# Target Fermi velocity for TiMoCN (R3m): a search over pressure

At which pressure does the Fermi velocity of TiMoCN (R3m) reach 5.322 ×10⁵ m/s, within 0.010 ×10⁵ m/s? I answer this with LDA calculations in FLEUR. Structures had been relaxed with r2SCAN prior to these runs. Available settings: 0, 3, 6 and 9 GPa. Calculations at other settings are not possible.

The first run, at 0 GPa, gives 5.232 ×10⁵ m/s. My first run used the setting at one end of the range, and its result came out too low. That leaves only settings on one side, so I ran 3 GPa next, which gives 5.290 ×10⁵ m/s. A straight line through the last two runs reaches the target at about 4.7 GPa. The nearest available setting is 6 GPa, which gives 5.345 ×10⁵ m/s. Outcome: no suitable setting. 3 GPa and 6 GPa are neighbouring settings whose results enclose 5.322 ×10⁵ m/s, but each misses the tolerance. Best of the two is 6 GPa (5.345 ×10⁵ m/s). By linear interpolation the target would be met at about 4.7 GPa.